**Searching among crystals of three elements for a given maximum zone-centre phonon frequency without LO shift**

The target is a maximum zone-centre phonon frequency without LO shift of 169 cm⁻¹, within 20 cm⁻¹, among 13 crystals of three elements. Each candidate is calculated separately with vdW-DF in SIESTA. Earlier calculations give the mean nearest-neighbour distance of each candidate:

| candidate | structure | mean nearest-neighbour distance (Å) |
|---|---|---|
| Zr3HfS8 | P-4m2 | 2.5625 |
| LiMgH2 | P4/mmm | 2.0714 |
| SrTiO3 | cubic perovskite | 2.1530 |
| HfSnO4 | Cmmm | 2.1154 |
| GaAlN2 | P-4m2 | 1.9395 |
| NaReO4 | I4_1/amd | 1.8635 |
| TaCdO3 | cubic perovskite | 2.1928 |
| NaAuTe | P6_3/mmc | 3.0226 |
| TaHgO3 | cubic perovskite | 2.1981 |
| MgTaO3 | cubic perovskite | 2.1775 |
| Ca2ZrO4 | I4/mmm | 2.1185 |
| HfTaC2 | P-4m2 | 2.1299 |
| HfNbC2 | P4/mmm | 2.2961 |

Among crystals of three elements, a larger mean nearest-neighbour distance mostly goes with lower values of maximum zone-centre phonon frequency without LO shift, according to earlier results. The search uses this. Calculated first, MgTaO3 gives 615 cm⁻¹. This is above the target. A candidate with a larger mean nearest-neighbour distance should help, and Zr3HfS8 has one, at 2.5625 Å. Its result is 370 cm⁻¹. The value is too high, so NaAuTe is tried next for its larger mean nearest-neighbour distance of 3.0226 Å. It gives 166 cm⁻¹. That meets the target of 169 cm⁻¹, and the search stops after three runs.